Finding the right biaxial strain in the (001) plane for a chosen volume per atom in WMo2TeO12 (I4mm)

The question here is which biaxial strain in the (001) plane brings the volume per atom of WMo2TeO12 (I4mm) to 14.27 Å³, within 0.04 Å³. We answer it with PBE calculations in VASP. The choice is limited to the settings that can actually be calculated, namely 0, +1, +2 and +3 %.

At 0 %, the first calculation comes out at 14.05 Å³. Physics gives a clear hint here, since stretching a crystal usually gives it more volume. As the value so far is too low, the next step is +2 %, which yields 14.54 Å³. The linear estimate from the last two runs is about +0.9 %. The nearest setting to that is +1 %, and the run there gives 14.29 Å³. The run at +1 %, with 14.29 Å³, meets the target, and the search ends after three runs.